Among 12 crystals of three elements, we want one whose maximum zone-centre phonon frequency without LO shift comes to 132 cm⁻¹, within 20 cm⁻¹. Calculations run one candidate at a time with PW91 in GPAW 26.7.0.

From earlier calculations, the mean nearest-neighbour distance is already known for every candidate:

| candidate | mean nearest-neighbour distance (Å) |
|---|---|
| Al2AsP (R3m) | 2.409 |
| BaZrO3 (cubic perovskite) | 2.284 |
| LuPtSb (half-Heusler) | 2.832 |
| AlBAs2 (R3m) | 2.198 |
| BaSnO3 (cubic perovskite) | 2.257 |
| ScAlN2 (P4/mmm) | 2.161 |
| ZrNiSn (half-Heusler) | 2.658 |
| GaAlP2 (P3m1) | 2.388 |
| TiNiSn (half-Heusler) | 2.572 |
| YPtSb (half-Heusler) | 2.863 |
| HfNiSn (half-Heusler) | 2.648 |
| TiSiO4 (I-4) | 1.667 |

Among crystals of three elements, a larger mean nearest-neighbour distance has mostly gone with a lower maximum zone-centre phonon frequency without LO shift in earlier results. We use that to guide the choice.

The first candidate is ZrNiSn, and its maximum zone-centre phonon frequency without LO shift comes out as 220 cm⁻¹.

Being too high, this points towards a larger mean nearest-neighbour distance. The candidate LuPtSb, with a mean nearest-neighbour distance of 2.832 Å, gives 139 cm⁻¹.

This crystal meets the requirement, which finishes the search after two runs.